Among 15 crystals of four elements, we look for a minimum direct gap of 1.843 eV within 0.080 eV, computing each candidate with r2SCAN+D3(BJ) in VASP 6.6.1. A relaxation with PBE precedes these calculations and fixes the structures.

The following table gives the known mean atomic mass of each candidate:

| candidate | structure | mean atomic mass (u) |
|---|---|---|
| AlInSbAs | Pmm2 | 84.6 |
| K2Hg3Ge2S8 | C2 | 72.1 |
| K2CuBiBr6 | Fm-3m | 83.0 |
| K2CuBiCl6 | Fm-3m | 56.3 |
| Al4SbAsP2 | R3m | 45.8 |
| Zn2InCuSe4 | I-42m | 78.1 |
| AlGaIn2O6 | R3 | 42.2 |
| CuAg3Br2Cl2 | R-3m | 77.2 |
| Cs2TlBiBr6 | Fm-3m | 115.9 |
| AlGa3InAs5 | Imm2 | 72.6 |
| Zn2InAuSe4 | I-42m | 94.8 |
| Zn2InAgSe4 | I-42m | 83.7 |
| LiZn2InSe4 | I-42m | 71.1 |
| MgZnCdS3 | P3m1 | 49.7 |
| GaInSn2O6 | R3 | 51.8 |

Among crystals of four elements, a higher mean atomic mass has mostly gone together with a smaller minimum direct gap in earlier results, and the search makes use of this. The search opens with Zn2InAgSe4. Its minimum direct gap is 0.835 eV. Since the result is too low, we go to a lower mean atomic mass: K2CuBiCl6, at 56.3 u, gives 1.942 eV. The result lies above the target. We move to a higher mean atomic mass and choose LiZn2InSe4 (71.1 u), which yields 1.845 eV. That is within the tolerance, so the search has found its crystal.